**InAu9Sn2 (P-6m2): finding the biaxial strain in the (0001) plane that gives a chosen strain normal to the plane**

Using PBEsol in GPAW, I searched for the biaxial strain in the (0001) plane that brings the strain normal to the plane of InAu9Sn2 (P-6m2) to 4.5 %, within 0.4 %. The available settings are -3, -1.5, +1.5 and +3 %. No runs are possible between or beyond these values.

The search began at +3 %, with a result of -3.8 %. The current value is too low. A crystal that is stretched in a plane usually gets thinner across it, so I chose +1.5 % as the next setting. It gave -2.0 %.

Drawing a straight line through the last two results, I expected the target near -3.9 %. The closest setting I could use was -3 %, which gave 4.7 %. Since this lies within the tolerance, no further runs were needed. The search took three runs in total.

The runs described above appear in the table below, earliest first.

| strain (%) | normal strain (%) |
|---|---|
| 3 | -3.8 |
| 1.5 | -2.0 |
| -3 | 4.7 |